Among 9 crystals that contain tin, the aim is a formation energy of −1.96 eV/atom (tolerance 0.07 eV/atom). Candidates are calculated one by one using SevenNet-l3i5 in SevenNet.

For each candidate, the mean nearest-neighbour distance is known from earlier calculations and is listed below.

```
candidate          mean nearest-neighbour distance (Å)
SiGe3Sn2 (Cm)                                     2.51
Sc2SnPbO6 (Pmm2)                                  2.08
Na2SnPbO4 (P-6m2)                                 2.19
Mg2GeSnO6 (C2/m)                                  2.00
Mg2Sn3O5 (C2/m)                                   2.09
CoNiAu2Sn4 (C2/m)                                 2.64
CuAg2PtSn2 (Immm)                                 2.77
SnPbSO2 (P4/mmm)                                  2.33
Ge2SnS3 (P-3m1)                                   2.77
```

For crystals that contain tin, a higher formation energy has mostly been found together with a larger mean nearest-neighbour distance, and the selection relies on this.

The first candidate is Ge2SnS3, with a formation energy of −0.26 eV/atom. This is too high, so a crystal with a smaller mean nearest-neighbour distance follows: Na2SnPbO4, with 2.19 Å. It gives −1.33 eV/atom. The value is too high. Next comes Sc2SnPbO6, with a smaller mean nearest-neighbour distance of 2.08 Å, giving −2.00 eV/atom. With the target of −1.96 eV/atom met, this crystal is the one sought, found after three runs.